The aim is to find, among 17 crystals of space group Cmmm, one with a degree of spin polarisation near the Fermi level of 42 % to within 3 %. Each candidate is calculated in turn with PBEsol in CP2K 2026.2. The known mean atomic mass of all candidates is listed in the following table.

| candidate | mean atomic mass (u) |
|---|---|
| AlFe2B2 | 32.1 |
| Fe3Ni2Pt | 80.0 |
| VSnS4 | 49.6 |
| MoGeO4 | 38.8 |
| CoAg | 83.4 |
| CrPbO4 | 53.9 |
| Mn2Ni5Pt | 74.8 |
| CoCu | 61.2 |
| Cr4CN3 | 32.8 |
| Co2Ni5Pt | 75.8 |
| VPbO4 | 53.7 |
| HfTi2CrN4 | 47.8 |
| AlGaFe4B4 | 36.3 |
| Mn2AlB2 | 31.7 |
| CoCu3 | 62.4 |
| Mn4AlGaB4 | 36.0 |
| Mn3Ni2Pt | 79.5 |

Earlier results for crystals of space group Cmmm show that those with a higher mean atomic mass mostly have a higher degree of spin polarisation near the Fermi level. This guides the choice of candidates.

We begin with HfTi2CrN4, which gives 1 %.

The value is short of the target, so we pick Mn2Ni5Pt, whose mean atomic mass is higher at 74.8 u. The calculation gives 9 %.

The result falls short of the target. We move to a higher mean atomic mass and take CoAg (83.4 u), which yields 74 %.

The straight line through the last two results reaches the target at a mean atomic mass of about 79.2 u. Next is Mn3Ni2Pt, whose mean atomic mass of 79.5 u is nearest, and the result is 34 %.

From the last two results, a linear estimate points to a mean atomic mass of roughly 80.3 u. Among those left, Fe3Ni2Pt is closest with 80.0 u. It returns 44 %.

The result is close enough to 42 %, and this crystal completes the search.